Searching crystals of the Cu3Au type that contain copper for a target Fermi velocity

Among 8 crystals of the Cu3Au type that contain copper, we look for a Fermi velocity of 12.082 ×10⁵ m/s, give or take 0.300 ×10⁵ m/s. The candidates are calculated one after another using PBE in SIESTA. Earlier work has given us the volume per atom for all candidates, shown in the following table.

| candidate | volume per atom (Å³) |
|---|---|
| Cd3Cu | 18.55 |
| InCu3 | 14.61 |
| CuAu3 | 16.68 |
| CoCu3 | 11.73 |
| Cu3Pt | 12.90 |
| Al3Cu | 15.19 |
| Cu3As | 13.35 |
| CuPt3 | 14.72 |

Earlier results give us a hint for crystals of the Cu3Au type that contain copper. Those whose volume per atom is larger mostly have a Fermi velocity that is higher, so we pick candidates with that in mind.

The search begins with CoCu3, which gives 2.156 ×10⁵ m/s. Too low. We move to CuAu3, whose volume per atom is larger at 16.68 Å³, and get 9.446 ×10⁵ m/s. Linear estimate from the last two results: a volume per atom of about 18.47 Å³. The nearest remaining candidate is Cd3Cu, with 18.55 Å³, and it gives 12.174 ×10⁵ m/s. This is close enough, so the search ends with this crystal after three runs.